Among 14 crystals of three elements, one is sought whose band gap equals 2.17 eV within 0.20 eV. The candidates are calculated one after the other with WC in GPAW. All calculations use crystal structures that had previously been relaxed with PBE.

The table below lists the mean atomic mass of each candidate, which is already known.

```
candidate  structure  mean atomic mass (u)
YAlO3           C2/m                 32.78
Co3NiB2         Fmm2                 42.85
AlGa4P5           Cm                 46.07
AlGa5P6         P31m                 46.79
Ni2PdPt         P4mm                104.72
Al8SbP7           Cm                 34.65
InNiAg      P6_3/mmc                 93.79
CaSO4          F-43m                 22.69
Mn2AlGa         Pmmm                 51.65
Nb6AlSb         Pm-3                 88.27
LiBiO2      P6_3/mmc                 61.98
Ru2SiGe       Pmn2_1                 75.71
Sc3TaO7         Cmmm                 38.89
SiGeO4        Pmn2_1                 27.45
```

The choice is guided by earlier results for crystals of three elements: where the mean atomic mass is higher, the band gap mostly takes a smaller value.

For Ru2SiGe, the first candidate, the calculation gives 0.00 eV. Since the value is too low, a candidate with a lower mean atomic mass is chosen, namely Co3NiB2 (42.85 u). The calculation gives 0.00 eV. The result lies below the target. The next choice is therefore CaSO4, whose mean atomic mass of 22.69 u is lower. Its result is 5.20 eV. A straight line through the last two results puts the target at a mean atomic mass of about 34.44 u. Of the crystals left, Al8SbP7 comes nearest, with 34.65 u. It gives 0.48 eV. The last two results suggest, by a linear estimate, a mean atomic mass of about 30.37 u. YAlO3 is closest among those left, at 32.78 u. It yields 3.91 eV. Since the required mean atomic mass should lie between 32.78 u and 34.65 u, as the results and the guiding rule indicate, and since no untried candidate has a mean atomic mass in that interval, the search closes without a result. The closest value found was Al8SbP7's, 0.48 eV.